PBEsol calculations in VASP locate the pressure that gives CaSnB2O6 (R-3) a minimum optical phonon frequency of 162.49 cm⁻¹, within 0.70 cm⁻¹. The setup permits calculations at 0, 3, 6 and 12 GPa and at no other settings.

The search begins at 12 GPa, which gives 150.36 cm⁻¹. Because the first run sits at an end of the range and falls short, the search continues on the one remaining side. Setting 6 GPa follows and yields 158.70 cm⁻¹. The straight line through the two latest runs hits the target at about 3.3 GPa. We take 3 GPa, the nearest setting, and obtain 162.26 cm⁻¹. This lies within the tolerance around the target of 162.49 cm⁻¹, so the search stops after three runs.